Determination of the biaxial strain in the (001) plane at which Ti2WMoSi4 (Pmm2) attains a prescribed in-plane stress

It is asked at which biaxial strain in the (001) plane the in-plane stress of Ti2WMoSi4 (Pmm2) reaches −7.76 GPa, within 0.90 GPa. The question is answered by calculations with PBEsol in the unnamed plane-wave code. The settings open to calculation are restricted to -3, -1.5, +1.5 and +3 %.

The search is begun at +3 %, where 9.36 GPa is obtained. The value obtained so far is too high. Since more stretching needs more tensile stress, the next run is made at +1.5 %, which gives 4.83 GPa.

A straight line drawn through the last two points meets the target at about −2.7 %. The next run is carried out at the nearest available setting, −3 %, with the result −7.85 GPa. The tolerance is thereby met, and no further runs are needed.